This section describes a search among 10 crystals of space group P4/mcc for one whose formation energy equals -0.56 eV/atom, within 0.05 eV/atom. Each candidate is calculated individually with r2SCAN in VASP.

Earlier calculations provide the mean nearest-neighbour distance for every candidate, as summarised in the following table.

| candidate | mean nearest-neighbour distance (Å) |
|---|---|
| TaTe4 | 2.892 |
| Nb4CoP | 2.553 |
| TaO4 | 1.625 |
| CoW4P | 2.484 |
| TaSe4 | 2.576 |
| Sr2HfSnO6 | 2.171 |
| TaI4 | 2.943 |
| TaCl4 | 2.537 |
| TaS4 | 2.248 |
| NbTe4 | 2.900 |

Earlier results for crystals of space group P4/mcc show that those with a larger mean nearest-neighbour distance mostly have a higher formation energy. This relation is used to guide the choice of candidates. The search begins with NbTe4. Its formation energy is calculated to be -0.36 eV/atom. This is too high, so a crystal with a smaller mean nearest-neighbour distance is chosen next: TaTe4, with a mean nearest-neighbour distance of 2.892 Å. It gives -0.28 eV/atom. Against the expected trend, TaTe4 lies further from the target than before. The mean nearest-neighbour distance evidently does not determine the result alone, and the search proceeds. Since the result exceeds the target, the next candidate should have a smaller mean nearest-neighbour distance. TaSe4, at 2.576 Å, is selected and yields -0.55 eV/atom. This is the crystal that was sought, and the search concludes here.